### Selecting from crystals that contain niobium by formation energy

Using UPET with PET-MAD-S 1.6, we screen 14 crystals that contain niobium one by one for a formation energy of -0.25 eV/atom within 0.05 eV/atom. The mean nearest-neighbour distance of each candidate is known from earlier calculations, as listed below.

```
candidate          mean nearest-neighbour distance (Å)
TiNbAl6 (P4/mmm)                                2.7088
TaNbP2 (P-6m2)                                  2.5356
Hf2Nb2CN3 (R-3m)                                2.2313
TiNb4C2N3 (R3m)                                 2.1858
TaNbCN (R3m)                                    2.1906
NbRu (CsCl type)                                2.7431
NbInSi2 (R3m)                                   2.5534
Nb4CN2 (I4/mmm)                                 2.1665
Zr2NbCN2 (Imm2)                                 2.2543
TaNb2P3 (I4/mmm)                                2.4846
NbSiAs (P4/nmm)                                 2.6170
Ta2Nb2N5 (Cm)                                   2.1037
TiNbSi4 (P2_1/m)                                2.4917
HfTaNb2Si4 (Pmm2)                               2.6062
```

Guided by earlier results, in which crystals that contain niobium with a larger mean nearest-neighbour distance mostly show a higher formation energy, the search proceeds accordingly.

First, TiNbSi4 is calculated: -0.51 eV/atom.

Since the value lies below the target, we turn to HfTaNb2Si4, whose mean nearest-neighbour distance is larger at 2.6062 Å. It gives -0.34 eV/atom.

From a straight line through the last two points, the target lies at a mean nearest-neighbour distance near 2.6668 Å. We calculate TiNbAl6 (2.7088 Å) and obtain -0.45 eV/atom.

TiNbAl6 departs from the expected trend, moving away from the target. Factors beyond the mean nearest-neighbour distance matter, and the search continues. To raise the result, the next candidate has a larger mean nearest-neighbour distance: NbRu at 2.7431 Å, yielding -0.25 eV/atom.

This crystal meets the target of -0.25 eV/atom, ending the search after four runs.